## Change in volume per atom as a selection criterion within silicon-doped crystals that contain sulfur

We searched 9 silicon-doped crystals that contain sulfur for one with a change in volume per atom of 0.429 %, to within 0.070 %. Candidates were calculated one after the other with PBE in VASP.

The table below gives the distance to the site's neighbours for each candidate, as obtained in earlier calculations.

```
candidate   crystal structure                      defect  mean distance to neighbours (Å)
Ag3AsS4                 P-43m  Si-doped, cell of 32 atoms                            2.156
Cs2TiPS                  Pmmm  Si-doped, cell of 25 atoms                            2.657
AlGaCu2S4                 I-4  Si-doped, cell of 32 atoms                            2.306
Hf3As2S3                P-62m  Si-doped, cell of 24 atoms                            2.855
Li2Mg3As2S             P4/mmm  Si-doped, cell of 32 atoms                            2.762
Cu3AsS4                Pmn2_1  Si-doped, cell of 32 atoms                            2.169
Ag3SbS3                   R3c  Si-doped, cell of 28 atoms                            2.175
AlCuS2                  I-42d  Si-doped, cell of 32 atoms                            2.328
Hf2SN2               P6_3/mmc  Si-doped, cell of 30 atoms                            2.531
```

For silicon-doped crystals that contain sulfur, earlier results indicate that the change in volume per atom is mostly larger where the distance to the site's neighbours is larger. The choice of candidates follows this trend. Starting with Si-doped Ag3AsS4, we obtain a change in volume per atom of -1.275 %. Too low a value calls for a larger distance to the site's neighbours. The next candidate is Si-doped AlCuS2, at 2.328 Å, and it gives 0.446 %. That matches the target of 0.429 %, so this is the crystal sought, found after two runs.